A target band gap among crystals that contain aluminium

Using SIESTA at the LDA level, we looked for a crystal among 12 crystals that contain aluminium whose band gap is 1.520 eV, within 0.100 eV, one calculation at a time. Before the calculations, the structures were relaxed using PBEsol. The table lists the known mean atomic mass of every candidate.

<table>
<tr><th>candidate</th><th>mean atomic mass (u)</th></tr>
<tr><td>AlBN2 (P-4m2)</td><td>16.5</td></tr>
<tr><td>AlGa3P4 (P-43m)</td><td>45.0</td></tr>
<tr><td>Al2Co2Ag (R-3m)</td><td>55.9</td></tr>
<tr><td>AlIn3Cu4O8 (P2/m)</td><td>47.1</td></tr>
<tr><td>AlCo2Pt (Pmmm)</td><td>85.0</td></tr>
<tr><td>Al3Ga2P5 (Imm2)</td><td>37.5</td></tr>
<tr><td>Ga3AlN4 (Pm)</td><td>36.5</td></tr>
<tr><td>Al4GaBi3O12 (R3)</td><td>49.8</td></tr>
<tr><td>MgAlInO4 (R3m)</td><td>32.9</td></tr>
<tr><td>Al5Cu (Amm2)</td><td>33.1</td></tr>
<tr><td>AlGa5As6 (P3m1)</td><td>68.8</td></tr>
<tr><td>YAlGaInO6 (R3)</td><td>39.6</td></tr>
</table>

For crystals that contain aluminium, earlier results show that a higher mean atomic mass mostly goes with a smaller band gap. The choice of candidate follows this. The search starts with MgAlInO4, giving 2.558 eV. The value is too high, so the next candidate, AlIn3Cu4O8, has a higher mean atomic mass (47.1 u). It yields 0.587 eV. Linearly, the target should lie at a mean atomic mass of about 40.4 u. The nearest remaining crystal is YAlGaInO6 (39.6 u), which gives 2.756 eV. A straight line through the last two results puts the target at a mean atomic mass of about 43.9 u. Of those left, AlGa3P4 comes nearest (45.0 u), and it gives 1.462 eV. This is the crystal sought, so the search ends here.